## Search among crystals of four elements for a wanted maximum zone-centre phonon frequency without LO shift

The question was which of 10 crystals of four elements would give a maximum zone-centre phonon frequency without LO shift of 1005.3 cm⁻¹, with a tolerance of 30.0 cm⁻¹. Candidates were calculated one after the other with MACE-MPA-0 in MACE. The mean atomic mass of each candidate was already known and is listed below.

| candidate | structure | mean atomic mass (u) |
|---|---|---|
| LaScB4C4 | P4/m | 28 |
| K2SrSnCl6 | P4/mmm | 50 |
| Y2TiNiO6 | P4/mmm | 38 |
| Al2Ag2SeS3 | C2 | 56 |
| Nb2Co8CuMo | P-4m2 | 68 |
| Sr2LaBiO6 | P4/mmm | 62 |
| CaCoSO | Cmcm | 37 |
| Ba2HfSi2O8 | P4bm | 49 |
| Ca3ZrHfO7 | I4mm | 42 |
| VCr2WN4 | P3m1 | 49 |

Among crystals of four elements, earlier results indicated that the maximum zone-centre phonon frequency without LO shift was mostly lower where the mean atomic mass was higher. The search was guided by this.

The calculation for the first candidate, Sr2LaBiO6, gave 573.4 cm⁻¹. That was too low, so a crystal with a lower mean atomic mass came next: Ba2HfSi2O8, whose mean atomic mass was 49 u. It gave 1017.3 cm⁻¹. With this result close enough to 1005.3 cm⁻¹, the search among the crystals was complete.